Goal: find the biaxial strain in the (0001) plane at which SiC (wurtzite) has a volume per atom of 10.08 Å³, give or take 0.02 Å³. Method: PET-OMat-S+D3(BJ) in UPET. The runs are limited to the following settings: -1, -0.5, 0, +0.5 and +1 %.

At 0 % the result is 10.28 Å³. Stretching a crystal usually gives it more volume. Given that the value is too high, -1 % is the sensible next setting, and it gives 10.09 Å³. Good enough. The search ends here, after two runs in total.